# Biaxial strain in the (001) plane required for a target volume per atom in Al2Ru (Fddd)

The question is which biaxial strain in the (001) plane brings the volume per atom of Al2Ru (Fddd) to 13.02 Å³, with a tolerance of 0.03 Å³. It is answered with HSE06 calculations in the unnamed plane-wave code. No runs can be made at settings other than -3, -2, -1 and 0 %.

At 0 %, the first calculation gives 13.63 Å³.

The value so far is too high. Since stretching a crystal usually gives it more volume, the next setting is -2 %, which gives 13.22 Å³.

Fitting a straight line to the last two results puts the target near -3.0 %. The run is made at -3 %, the nearest available setting, giving 13.01 Å³.

This meets the target within the tolerance. The search ends after three runs.